### CdTe (zinc blende): setting the volume per atom by changing the strain along [110] under uniaxial stress

At which strain along [110] under uniaxial stress does the volume per atom of CdTe (zinc blende) reach 32.975 Å³, within 0.008 Å³? Calculations with PBEsol+D3 in SIESTA 5.4.2 answer this. Only the values 0, +0.8, +1.6 and +2.4 % can be sampled in the calculations.

The first run, at 0 %, gives 32.846 Å³. The value so far is too low. We know that stretching a crystal usually gives it more volume. The next run therefore used +1.6 %. It gave 32.970 Å³. The result is within the tolerance, so the search stops. In total we made two runs.